For ScInN2 (R-3m), we search for the pressure at which the basal-plane lattice thermal conductivity at 300 K equals 13.5 W/(m K) within 0.3 W/(m K). All runs use PBEsol in VASP 6.6.1. Only 0, 2, 4 and 8 GPa are available as settings for the runs.

The first run, at 0 GPa, gives 12.3 W/(m K). We start at the end of the available settings, and the value comes out too low. The remaining settings all lie on one side, so we take 2 GPa next and find 13.6 W/(m K).

That is close enough to the target 13.5 W/(m K), and the search ends. It takes two runs in total. Interpolation between the runs puts exactly 13.5 W/(m K) at about 1.85 GPa.